Among 11 crystals of three elements, we look for one with an effective hole mass of 0.300 mₑ, within 0.020 mₑ, calculating each candidate separately with PW91 in FLEUR. All geometries had been relaxed with PBEsol prior to the calculations reported here.

Earlier calculations give the minimum direct gap for every candidate, as shown in the table.

```
candidate,minimum direct gap (eV)
CdPbSe2 (R-3m),0.748
ZnHgS2 (P3m1),0.460
Bi2SeO2 (I4/mmm),1.507
SrPbO2 (Pma2),1.252
ZrSiC2 (P6_3mc),0.698
YGaN2 (P-3m1),0.668
PbTiO3 (cubic perovskite),1.619
InBN2 (P-4m2),0.853
YGaN2 (R-3m),1.959
LaLuO3 (P3m1),4.379
GaAlN2 (P-4m2),2.863
```

Within crystals of three elements, those with a larger minimum direct gap have mostly shown a larger effective hole mass in earlier results, and this guides the search.

The first candidate is ZnHgS2, and its effective hole mass comes out as 0.201 mₑ. Since the value is too low, we turn to InBN2, with a larger minimum direct gap of 0.853 eV. The result is 0.318 mₑ. This is the crystal that was sought, and no further candidates need to be checked.